We look for a crystal with an ionisation energy of 5.636 eV, within 0.100 eV. There are 12 films with (100) faces to choose from. Each candidate is calculated on its own, with r2SCAN in GPAW 26.7.0. The structures used here come from an earlier relaxation with PBE, which is another method. The table below shows the band gap for each candidate. These values come from earlier calculations.

```
candidate         crystal structure                    film  band gap (eV)
LiBeAs(100)                       –  9 Å, Li at the surface           1.43
Ga5AsP4(100)                   Imm2                   3.9 Å           2.18
Al2GaAs3(100)                  Imm2                  10.2 Å           1.14
Ga2O3(100)                     C2/m                  18.2 Å           2.60
PdPtS2(100)                       –   9 Å, S at the surface           0.38
AlGa2As2P(100)                 Imm2                   8.0 Å           1.46
Al3Ga2As3P2(100)               Imm2                   8.0 Å           1.54
Ga3BiAs2(100)                 I-4m2                   8.5 Å           0.50
Ga2BAs3(100)                   Imm2                   7.6 Å           0.84
SiGe(100)                      Pnma         9.8 Å, H-capped           0.91
In3AsP2(100)                  I-4m2                   8.5 Å           1.32
SiO2(100)                         –   8 Å, O at the surface           5.44
```

Among films with (100) faces, the ionisation energy is mostly higher where the band gap is larger. This is known from earlier results. We choose candidates with it in mind.

The first candidate is Ga2BAs3(100). The calculation gives 5.187 eV.

This falls short. We try In3AsP2(100), with a larger band gap of 1.32 eV. It gives 5.324 eV.

A linear estimate from the last two results gives a band gap of about 2.41 eV. Among the crystals left, Ga2O3(100) is nearest, at 2.60 eV. It gives 7.417 eV.

We draw a straight line through the last two results. It points to a band gap of about 1.51 eV. The closest remaining crystal is Al3Ga2As3P2(100) (1.54 eV). Its result is 5.647 eV.

This matches the target of 5.636 eV. The search ends here.